Tuning the mean nearest-neighbour distance of SnPbSeS (single layer) by biaxial strain in its plane

This section asks which biaxial strain in its plane gives SnPbSeS (single layer) a mean nearest-neighbour distance of 2.6580 Å, within 0.0005 Å, and answers it with LDA calculations in the unnamed plane-wave code. Calculations can be done at -1.5, -0.75, 0, +0.75 and +1.5 % and at no other setting.

The first value, obtained at −1.5 %, is 2.6673 Å. A value that is too high at the outermost setting leaves a single direction open. The search therefore continues with 0 % and obtains 2.6631 Å. A straight line through the last two runs reaches the target at about +1.82 %. The nearest setting available is +1.5 %, which gives 2.6577 Å. This agrees with 2.6580 Å to within the tolerance, and the search is complete.

Every run described above is included in the table below, which keeps the order in which the runs were made.

| strain (%) | mean nearest-neighbour distance (Å) |
|---|---|
| −1.5 | 2.6673 |
| 0 | 2.6631 |
| 1.5 | 2.6577 |